This section looks for the strain along [001] under uniaxial stress that gives AlCoAg (I4mm) a transverse strain of 0.57 %, within 0.06 %. All runs use rev-vdW-DF2 in CP2K. Calculations are available only at -1.6, -0.8, +0.8 and +1.6 %.

The search starts at -0.8 %. The result is 0.30 %.

A result that is too low calls for a change of setting. The change is chosen because a crystal that is stretched in one direction usually shrinks across it. -1.6 % is taken next. It yields 0.60 %.

This value is close enough to the target. The search is complete.

By interpolation, the setting for exactly 0.57 % is about -1.520 %.